Calculations with PET-OMat-S in UPET 0.3.1 locate the biaxial strain in the (0001) plane at which the volume per atom of YScB2O6 (R-3) comes to 11.35 Å³, accepting a deviation of 0.01 Å³. We compute this quantity only at 0, +1, +2 and +3 %.

The first run, at 0 %, gives 11.16 Å³.

With the current value too low, we turn to +2 %, because stretching a crystal usually gives it more volume. This run yields 11.35 Å³.

This run satisfies the tolerance and completes the search.